Calculations with LDA in PySCF were used to determine the biaxial strain in the (0001) plane at which the minimum direct gap of MoSe2 (P6_3/mmc) reaches 1.542 eV, within 0.010 eV. Prior to these calculations, all structures were relaxed with PBE+D3(BJ). No settings other than -1.5, -0.75, 0, +0.75 and +1.5 % were considered in the calculations.

A first run is made at 0 %. It gives 1.466 eV. The value is too low. Since one run does not show which way to go, a second run is made at +0.75 %. It gives 1.394 eV. The target is estimated at about −0.79 % by a straight line through the two latest runs. The nearest setting that can be used is −0.75 %, and it gives 1.540 eV. The target 1.542 eV is thereby reached within the tolerance, and no further runs were made.